For CrSiTe3 (single layer), the biaxial strain in its plane that gives a film height of 3.41 Å within 0.01 Å is determined with PET-OMat-S, using UPET 0.3.1. Only the settings 0, +1, +2 and +3 % are available for runs.

The first run, at 0 %, gives 3.47 Å. The first run was made at one end of the available settings, and its value was too high. Only settings on one side remain, so +1 % was run next. It gave 3.44 Å. From a straight line through the two most recent results, the target is expected near +2.0 %. At +2 %, the closest available setting, 3.41 Å is obtained. This is within the tolerance, and the search ends after three runs.